### Searching crystals of space group P1 for a wanted band gap

Question: which of these 13 crystals of space group P1 reaches a band gap of 2.15 eV, within 0.10 eV? We answer it with r2SCAN in the unnamed plane-wave code, one candidate per run. We did not relax the structures with the same method. The relaxation was done before, with PBE. We already know the mean atomic mass of all candidates. The table gives it.

| candidate | mean atomic mass (u) |
|---|---|
| Mg2Zn2Si4P3N5 | 28 |
| ScAlGa6O12 | 34 |
| Si3GeSn2C4 | 44 |
| Fe4NiPd3Pt4 | 115 |
| Sn4S7O | 60 |
| Li4Ge2Se5S | 50 |
| MgZnSi2P3N | 32 |
| Y2AlGa2InN6 | 45 |
| ZrHf3O8 | 63 |
| Sc2Al3CuO8 | 26 |
| Si2GeSn3C4 | 53 |
| Hf2Sn2TeSe2S5 | 87 |
| Fe2NiPdPt2 | 111 |

For crystals of space group P1, earlier results show that a higher mean atomic mass mostly goes with a smaller band gap. We use this to pick the next candidate.

Candidate 1 is Si2GeSn3C4. We get a band gap of 0.83 eV.

The result is too low. Next comes a crystal with a lower mean atomic mass. We take Sc2Al3CuO8 (26 u) and get 2.23 eV.

So this crystal is the one we wanted. We stop.